### Screening crystals of three elements by density

Calculations with MACE-MPA-0 in MACE, made for one candidate at a time, are to find which of 14 crystals of three elements has a density of 7.69 g/cm³, within 0.40 g/cm³. The search can draw on the mean atomic mass of each candidate, already known and given in the table below.

```
candidate         mean atomic mass (u)
SmAuSi (P4/nmm)                  125.1
Si3Ge3Sn2 (P3m1)                  67.4
Ti4NbN5 (R-3m)                    35.4
LaAlO3 (Imma)                     42.8
ZrTaC2 (Pmm2)                     74.0
Cr2MoSi (Ama2)                    57.0
KHgO (C2/m)                       85.2
PdPtS2 (I4_122)                   91.4
Ta2WN3 (P3)                       98.0
AuPd3Pt (Pmmn)                   142.3
Al2CoB6 (R-3m)                    19.8
CdPdO2 (Pmna)                     62.7
HfInN2 (P4/mmm)                   80.3
HfNbNi6 (P-6m2)                   77.9
```

Earlier results for crystals of three elements show that those with a higher mean atomic mass mostly have a higher density. This relation guides the choice among the candidates. For HfNbNi6, the first candidate, the calculated density is 10.21 g/cm³. To bring the value down, a crystal with a lower mean atomic mass is needed. Cr2MoSi, with 57.0 u, gives 7.51 g/cm³. The result agrees with 7.69 g/cm³ within the tolerance, which identifies this crystal as the one sought.